Here we search for the biaxial strain in the (0001) plane that brings the band gap of GaInO3 (R3c) to 3.133 eV within 0.030 eV, using HSE06@PBE in GPAW 26.7.0. The structures used here had already been relaxed with another method, PBE. We can only run the calculation at the following settings: -1.5, 0, +1.5 and +3 %.

We begin with 0 %, which gives 2.965 eV.

Since the result is too low and one run gives no direction, we add a run at -1.5 %. It gives 3.135 eV.

This matches the target of 3.133 eV within the tolerance, so the search stops after two runs.